This section finds the biaxial strain in the (0001) plane at which InSe (R3m) has a mean nearest-neighbour distance of 2.6344 Å, within 0.0010 Å. The runs use r2SCAN+D3(BJ) in VASP. The calculations cover only the settings -3, -2, -1 and 0 %.

At −3 %, the first run gives 2.6173 Å.

The next run uses −1 % and gives 2.6351 Å. This choice follows from the last result, which was too low, and from the fact that stretching a crystal usually moves its atoms apart.

This is within the tolerance. The search ends here.